We want the density of Sr3Mo2O7 (I4/mmm) to come to 5.573 g/cm³, within 0.010 g/cm³, by changing the biaxial strain in the (001) plane. Calculations with PBE in VASP show when it does. Only the settings -2, -1, 0, +1 and +2 % are available for runs.

At 0 %, the first result is 5.712 g/cm³. So far the result is too high. We know that stretching a crystal usually lowers its density, so we move to +2 % and get 5.567 g/cm³. This is within the tolerance, so the search stops here. Between the runs, exactly 5.573 g/cm³ would lie at about +1.92 %, by interpolation.